Selection by minimum direct gap among crystals of space group P-3m1

Of 12 crystals of space group P-3m1, the one whose minimum direct gap equals 4.705 eV to within 0.100 eV is to be identified. Calculations are done singly, with rev-vdW-DF2 using Quantum ESPRESSO 7.5.

From previous calculations, the following values of the volume per atom are known for the candidates.

| candidate | volume per atom (Å³) |
|---|---|
| BeS | 15.70 |
| WSeS | 19.63 |
| CdGe2Cl6 | 25.49 |
| Ga2TeSe | 27.96 |
| Sc2GeSb2Te7 | 30.83 |
| ZrHf2S6 | 22.26 |
| Sr2Bi2Se5 | 29.71 |
| BS | 13.88 |
| Ga2SeS | 23.36 |
| ZrSn2S6 | 22.85 |
| AlBN2 | 12.42 |
| Al2SeS | 23.53 |

Previous results for crystals of space group P-3m1 point to an opposing tendency, namely that a larger volume per atom mostly accompanies a smaller minimum direct gap. This informs the choice.

1. For CdGe2Cl6, the first candidate, the calculation gave 2.738 eV.
2. As the value is too low, the search moved to a smaller volume per atom, choosing BeS (15.70 Å³). The calculation gave 4.694 eV.

The result matches the target of 4.705 eV, so this is the crystal that was looked for. The search took two runs.